Here the lattice parameter a of Ga5Te3S2 (I4/mmm) should come out at 3.9504 Å, within 0.0040 Å. The unknown is the pressure. We search for it with PBE+D3(BJ) runs in VASP. Calculations can be run at 0, 1, 2 and 4 GPa, and at no other setting.

At 0 GPa, the starting point, the value is 3.9668 Å. The result so far is too high. Physics gives a guide here: pressure usually shortens the lattice parameters. Following it, we choose 2 GPa and obtain 3.9304 Å.

Fit a straight line to the last two points. It meets the target at about 0.9 GPa. So the next run is at 1 GPa, the nearest setting, and gives 3.9486 Å. That is close enough to 3.9504 Å. The search stops after three runs.